## A survey of crystals that contain magnesium for a chosen effective electron mass

To find which of 9 crystals that contain magnesium reaches an effective electron mass of 0.10 mₑ within 0.01 mₑ, the candidates are calculated one after another with GPAW at the PBEsol+D3(BJ) level. The crystal structures used here had previously been relaxed with PBE.

For each of the candidates, the band gap has already been calculated in earlier work, and these values are collected in the table below.

| candidate | band gap (eV) |
|---|---|
| SrMg2P2 (P-3m1) | 1.38 |
| SrMg2Bi2 (P-3m1) | 0.44 |
| SrMg2As2 (P-3m1) | 1.29 |
| Mg3Cd3Te5Se (P3m1) | 1.03 |
| MgZnCd2O4 (Pm) | 0.42 |
| Mg2PbO4 (spinel) | 0.49 |
| MgZn2CdS4 (P3m1) | 1.46 |
| Mg4SnPbO8 (F-43m) | 0.93 |
| MgZnGa4O8 (F-43m) | 2.58 |

The choice of candidates was guided by earlier results for crystals that contain magnesium, in which a larger band gap is mostly accompanied by a larger effective electron mass.

Beginning with SrMg2Bi2, one obtains an effective electron mass of 0.03 mₑ.

As the result falls short of the target, the search turns to a crystal with a larger band gap, namely Mg4SnPbO8 (0.93 eV), and obtains 0.17 mₑ.

On a linear estimate from the two latest results, the target corresponds to a band gap of roughly 0.69 eV, so Mg2PbO4 (0.49 eV), the closest of those left, is calculated next and yields 0.10 mₑ.

The crystal thus satisfies the requirement, and the search concluded after three runs.